The aim was to find which of 12 crystals of space group P4mm that contain rhodium has a transverse speed of sound of 3.28 km/s, within 0.05 km/s. Candidates were calculated one after another using PET-OMat-S in UPET.

For each candidate, the volume per atom has been calculated previously. The values are collected below.

```
candidate,volume per atom (Å³)
TaCuRhRu,14.5
NbAlCuRh,14.5
AlGaCu2Rh2Ru2,13.4
NbGaRhRu,15.1
Al3NiRhIr,13.1
Al3NiCuRh,13.0
Al3PtRhRu,13.9
Al3NiRhRu,13.1
Al4CoRh2Ru,13.1
AlRhRuMo,14.2
Al6Ni2PtRh3,13.2
TiAlCoRh,13.5
```

The search is guided by a trend seen in earlier results for crystals of space group P4mm that contain rhodium. In these, a larger volume per atom is mostly accompanied by a lower transverse speed of sound. We started with Al3NiRhIr, which gave 3.06 km/s. The last result fell short of the target. We therefore moved to a smaller volume per atom and calculated Al3NiCuRh (13.0 Å³), obtaining 3.28 km/s. It is therefore the crystal that was looked for. The search required two runs.